### Determination of the biaxial strain in the (001) plane at which TaNbN2 (Pm) attains a prescribed strain normal to the plane

The task is to find the biaxial strain in the (001) plane at which the strain normal to the plane of TaNbN2 (Pm) reaches -0.55 %, within 0.10 %. This is answered by calculations with PBE in VASP. A run may be performed at each of the settings -2, -1, +1 and +2 %, but at no other setting.

The initial calculation at -2 % yields 1.15 %. It is known that a crystal that is stretched in a plane usually gets thinner across it. As the value so far is too high, the next setting lies on the side this indicates, and the run at -1 % gives 0.58 %.

Drawing a straight line through the last two points puts the target near +1.0 %. The next run is therefore made at +1 %, the nearest available setting, and gives -0.56 %. This lies within the tolerance of the target value, and no further runs are needed.

All of the runs discussed above appear in the following table, in chronological order.

| strain (%) | normal strain (%) |
|---|---|
| -2 | 1.15 |
| -1 | 0.58 |
| 1 | -0.56 |